The question is at which pressure the change in volume per atom of AgBr (rock salt) reaches -3.2 %, within 0.4 %. I answered it with PBEsol calculations in Quantum ESPRESSO. The set of possible settings is fixed: 2, 4, 6 and 8 GPa.

At 6 GPa, the first calculation gives -8.5 %.
This falls short of the target. A second run at 8 GPa is needed to see which way to move, and it gives -10.6 %.
A straight line through the last two runs reaches the target at about 1.0 GPa. The nearest available setting is 2 GPa, which gives -3.4 %.
That is within the tolerance, so the search stops here.